# Looking through crystals that contain platinum for a given density

This entry searches 11 crystals that contain platinum for one with a density of 12.43 g/cm³, allowing 0.40 g/cm³. I calculate candidates in turn with SG4, using VASP 6.6.1.

Here is the mean atomic mass of each candidate, known beforehand.

| candidate | mean atomic mass (u) |
|---|---|
| PtSnTe4 (P2/m) | 137.36 |
| CoPtO2 (R-3m) | 71.50 |
| Ti2Al2NiCu2Pt (P-4m2) | 66.32 |
| Ti2Al2Cu2PtRh (P-4m2) | 71.85 |
| Nb3Pt4 (I4/mmm) | 151.29 |
| CdPt3 (Cu3Au type) | 174.41 |
| Al5Pt (I4/mcm) | 55.00 |
| HfAu7Pt (Imm2) | 194.71 |
| Al6PtRu5 (C2/m) | 71.86 |
| CuPt7 (Fm-3m) | 178.64 |
| AlPt (P4/mmm) | 111.03 |

Among crystals that contain platinum, the mean atomic mass and the density have mostly risen together in earlier results: where the mean atomic mass is higher, the density is usually higher. The search uses this as a guide.

The calculation for PtSnTe4, the first candidate, gives 8.61 g/cm³. That is too low, so the next candidate should have a higher mean atomic mass: CuPt7, with 178.64 u. It gives 20.38 g/cm³. The last two results, on a straight line, call for a mean atomic mass near 150.76 u. Nb3Pt4 comes closest with 151.29 u and gives 15.50 g/cm³. Summary after three runs: the search found no crystal. With 12.43 g/cm³ as the target, the search rule and the results in hand place the wanted mean atomic mass between 137.36 u and 151.29 u, and no remaining candidate has a value there. The closest result was 15.50 g/cm³, for Nb3Pt4.